The task was to find the biaxial strain in the (111) plane that brought the in-plane stress of SiC (zinc blende) to -5.6 GPa, within 1.0 GPa. Calculations were done with Tersoff in LAMMPS. Only the settings -2, -1, +1 and +2 % were accessible to the calculations.

Starting at +1 %, we obtained 5.7 GPa. Because more stretching needs more tensile stress, and the value so far was too high, we moved to -1 %. It gave -6.2 GPa. The value was within the tolerance, which ended the search.